Search over biaxial strain in the (001) plane for a chosen strain normal to the plane of ScTaPb2O6 (Pmm2)

I search for the biaxial strain in the (001) plane that gives ScTaPb2O6 (Pmm2) a strain normal to the plane of 0.7 % (tolerance 0.1 %), calculating with PBEsol in ABINIT. I can only run the calculations at -1, -0.5, +0.5 and +1 %.

The first setting I try is +0.5 %. Result: -0.6 %. A crystal that is stretched in a plane usually gets thinner across it. With the current value too low, that points me to -0.5 %, and the run there gives 0.7 %. -0.5 % meets the target: 0.7 %, after two runs.